## Finding the pressure that gives Mo3Sb7 (Im-3m) a target density

Calculations with r2SCAN in VASP 6.6.1 are used to find the pressure at which Mo3Sb7 (Im-3m) has a density of 8.647 g/cm³, within 0.010 g/cm³. The set of permitted settings is limited to 0, 1, 2, 3 and 4 GPa.

The search starts at 0 GPa, where the result is 8.503 g/cm³.

The result is too low, and because pressure raises the density, the search moves to 2 GPa. This run gives 8.645 g/cm³. The result matches the target 8.647 g/cm³ within the tolerance, so no further runs are needed.